The aim was to find the biaxial strain in the (001) plane at which the density of CsCdF3 (cubic perovskite) reached 5.56 g/cm³, within 0.01 g/cm³. This was determined by calculations with PBEsol in Quantum ESPRESSO 7.5. The runs were restricted to the following settings: -1, 0, +1 and +2 %.

The search began at -1 %, where the calculation gave 5.71 g/cm³. It was known that stretching a crystal usually lowers its density. As the value was too high, 0 % was chosen next, and it gave 5.63 g/cm³. From the last two runs, a linear estimate placed the target at roughly +0.9 %. The nearest setting available was +1 %, which gave 5.56 g/cm³. This lay within the tolerance, and no further settings were tried.

Each of the runs described above appears in the table below, in the order in which it was made.

| strain (%) | density (g/cm³) |
|---|---|
| -1 | 5.71 |
| 0 | 5.63 |
| 1 | 5.56 |